This section identifies a crystal among 12 crystals of space group I4/mmm whose elastic constant C11 equals 139.69 GPa within 10.00 GPa. Each candidate is calculated in turn with PET-OMat-S in UPET. We list the volume per atom of all candidates, taken from earlier calculations, in the table below.

```
candidate  volume per atom (Å³)
ZrIn8                     25.56
AlCu8                     12.06
Al2CoCu                   12.39
Ca2PbN2                   18.00
YAl8Au4                   17.87
SrCu2S2                   17.97
Al2CoNi                   11.86
Fe2Ni                     11.40
Ba3Sn2O7                  16.09
Ag4WO4                    14.71
In3Sn                     27.65
InCuPd2                   15.68
```

The choice of candidates follows a trend seen in earlier results for crystals of space group I4/mmm. In these, a larger volume per atom usually comes with a lower elastic constant C11.

Our first calculation, for In3Sn, gives 40.34 GPa. Since the result is too low, the next candidate has a smaller volume per atom. ZrIn8 (25.56 Å³) gives 22.01 GPa. The result for ZrIn8 moves away from the target, against the rule of thumb, so the volume per atom is not all that counts. We continue the search. Since the result is too low, the next candidate has a smaller volume per atom. SrCu2S2 (17.97 Å³) gives 144.06 GPa. This crystal is therefore the one we look for, and the search ends.